The aim was to find the strain along [0001] under uniaxial stress at which the transverse strain of WMo2 (CdI2 type) came to 0.606 %, within 0.080 %. The runs used EAM in LAMMPS. Only a fixed set of settings was available for the simulations: -2.4, -1.2, +1.2 and +2.4 %.

The first run, at -1.2 %, gave 0.375 %. The value so far was too low. Since a crystal that is stretched in one direction usually shrinks across it, the next run used -2.4 %, which gave 0.750 %. The search ended without a match. Between -2.4 % and -1.2 %, adjacent in the list of settings, the result passed through 0.606 %, but neither run was close enough. The nearer result belonged to -2.4 %, at 0.750 %. Drawing a straight line between the two suggested the target would be reached at roughly -1.9 %.